Worked exercise: finding the shear strain between [001] and [110] that gives LiZn (Fd-3m) a chosen mean nearest-neighbour distance

Our target is a mean nearest-neighbour distance of 2.6073 Å for LiZn (Fd-3m), with a tolerance of 0.0050 Å. The quantity to vary is the shear strain between [001] and [110]. Calculations are done with PBEsol in Quantum ESPRESSO. Runs are possible only at the settings 0, +1.8, +3.6 and +5.4 %.

We begin at +1.8 %. The result is 2.5925 Å.

The value falls short of the target. We do not yet know the direction of change, so a second run is made at +3.6 %. The result is 2.5688 Å.

A straight line through the last two runs reaches the target at about +0.7 %. The nearest available setting is 0 %. It gives 2.6169 Å.

The results for 0 % and +1.8 % lie on either side of 2.6073 Å. These two settings are neighbours. Neither is within the tolerance. We therefore keep 0 %, whose result is 2.6169 Å. The target would be reached at about +0.7 % on a straight line between them.

The next table summarizes the runs described so far. They are listed in the order in which they were carried out.

| strain (%) | mean nearest-neighbour distance (Å) |
|---|---|
| 1.8 | 2.5925 |
| 3.6 | 2.5688 |
| 0 | 2.6169 |